Calculations with PBEsol+U in Quantum ESPRESSO 7.5 are used to find a suitable pressure for TiO2 (P4_2/nmc). The target is a density of 4.74 g/cm³. The tolerance is 0.02 g/cm³. Runs are possible only at the following settings: 0, 4, 8 and 16 GPa.

A first calculation is made at 4 GPa. It returns 4.64 g/cm³. The current value is too low. It is known that pressure raises the density. The search therefore moves to 8 GPa, which gives 4.74 g/cm³. The target of 4.74 g/cm³ is reached within the tolerance. The search stops after two runs.